Which of 14 crystals that contain zirconium had a formation energy of -0.43 eV/atom, within 0.10 eV/atom? To find out, we calculated the formation energy of one candidate at a time, using PBEsol in SIESTA.

Earlier calculations had given us the volume per atom for each candidate. The table below lists them.

\begin{tabular}{lr}
\hline
candidate & volume per atom (Å³) \\
\hline
ZrTiO4 (Pc) & 10.85 \\
ZrTiSi2 (P2\_1/m) & 16.04 \\
Sr2ZrNbO6 (P4/mmm) & 13.58 \\
Zr3C (P6\_322) & 18.55 \\
ZrTi2PtSi4 (Pm) & 15.35 \\
ZrAgGe2 (P4/nmm) & 17.73 \\
ZrS (rock salt) & 17.32 \\
Zr2HfTiN2 (Amm2) & 14.72 \\
Sr2ZrHfO6 (I4/m) & 13.59 \\
BaSrZr2O6 (Pmm2) & 14.37 \\
ZrV4N5 (Immm) & 9.30 \\
KLaZrSnO6 (I-4) & 13.58 \\
ZrSnO4 (I4\_1/a) & 11.51 \\
Zr3TiO8 (C222) & 13.53 \\
\hline
\end{tabular}

We used a trend seen in earlier results for crystals that contain zirconium: those with a larger volume per atom mostly had a higher formation energy. This guided which candidate we picked.

The search started with ZrTi2PtSi4. The calculation gave -0.69 eV/atom.

This was too low, so next we chose a crystal with a larger volume per atom: ZrTiSi2, whose volume per atom is 16.04 Å³. It gave -0.92 eV/atom.

Against the rule of thumb, ZrTiSi2 took us further from the target. This showed that the volume per atom alone did not decide the result, and the search went on. We were below the target. Following the rule of thumb, we tried ZrS, whose volume per atom of 17.32 Å³ is larger. The result was -1.64 eV/atom.

The calculation for ZrS moved away from the target. This went against the rule of thumb, so the volume per atom did not tell the whole story. The search continued. We were below the target. Following the rule of thumb, we tried Zr3C, whose volume per atom of 18.55 Å³ is larger. The result was -0.43 eV/atom.

That was close enough, and we had found the crystal we were after.